Search among crystals that contain scandium for a given band gap

The task is to find, among 10 crystals that contain scandium, one whose band gap is 3.83 eV within 0.20 eV. Calculations use revPBE in GPAW, one crystal at a time. The structures used here were relaxed with PBEsol in advance. The table gives the known mean atomic mass for every candidate.

| candidate | mean atomic mass (u) |
|---|---|
| ScIn3 (Cu3Au type) | 97.35 |
| ScIn3N4 (Pm) | 55.68 |
| ScAl2InO6 (Cm) | 30.97 |
| LuScGa2O6 (P-3m1) | 45.54 |
| ScGaBi2O6 (R3) | 62.86 |
| LaScTa2O8 (I-4) | 56.15 |
| ScTaO4 (C2/c) | 48.32 |
| ScCdSbS4 (I-4) | 58.20 |
| Cs2ScCuBr6 (P4/mmm) | 85.37 |
| ScTaO4 (P-4m2) | 48.32 |

Guide for crystals that contain scandium, from earlier results: a higher mean atomic mass mostly comes with a smaller band gap.

For ScGaBi2O6, the first candidate, the result is 3.10 eV.

The result falls short, so the search moves to a lower mean atomic mass: LaScTa2O8 (56.15 u) yields 3.85 eV.

With this result the search is complete: this crystal meets 3.83 eV.